Which of 9 elemental crystals has an elastic constant C13 of 47.0 GPa, within 5.0 GPa? We calculate the elastic constant C13 for one candidate at a time, with PBE in SIESTA. Earlier calculations give the mean nearest-neighbour distance of each candidate. The table lists them.

| candidate | structure | mean nearest-neighbour distance (Å) |
|---|---|---|
| Li | hcp | 3.045 |
| Mg | hcp | 3.174 |
| Ir | fcc | 2.740 |
| Mg | P6_3/mmc | 3.175 |
| Cd | hcp | 3.036 |
| Ti | P6/mmm | 2.710 |
| Au | I4/mmm | 2.942 |
| Sb | R-3m | 2.964 |
| Te | P3_121 | 2.947 |

We draw on earlier results for elemental crystals. In these, a larger mean nearest-neighbour distance mostly means a lower elastic constant C13. That steers the choice.

1. First we calculate Sb. We get 20.5 GPa.
2. The result lies below the target. The next candidate needs a smaller mean nearest-neighbour distance. We take Te (2.947 Å) and get 45.2 GPa.

This crystal meets the target. No further calculation is needed.